## Identifying a crystal with a prescribed band gap among crystals of space group C2 that contain phosphorus

Calculations with LDA in CP2K 2026.2 are used to find, among 10 crystals of space group C2 that contain phosphorus, a crystal with a band gap of 1.4 eV, within 0.1 eV. The candidates are treated one at a time. For each candidate, the volume per atom has been determined in previous calculations, as summarised in the table below.

```
candidate,volume per atom (Å³)
Mg2Ge2As3P,23.317
Cd2As3P,23.316
Cd2AsP3,21.942
Al3Ga2P5,19.894
In5As3P2,26.509
AlGa3In2P6,21.359
Cd2Ge2AsP3,22.212
Ga2In4Sb3As2P,27.981
AlGa2As2P,21.390
AlGa2In3Sb4P2,27.719
```

Among crystals of space group C2 that contain phosphorus, a larger volume per atom has generally been found to accompany a smaller band gap in earlier results. The selection of candidates is guided accordingly.

As the first candidate, AlGa2In3Sb4P2 is calculated, yielding a band gap of 0.0 eV. To raise the result, a candidate with a smaller volume per atom is selected, namely AlGa2As2P (21.390 Å³). It yields 1.2 eV. Linear estimation from the two latest results indicates a volume per atom of about 20.335 Å³. Of those remaining, Al3Ga2P5 (19.894 Å³) is the nearest, and it gives 1.5 eV. This crystal is therefore the one that was sought, and the search ends after three runs.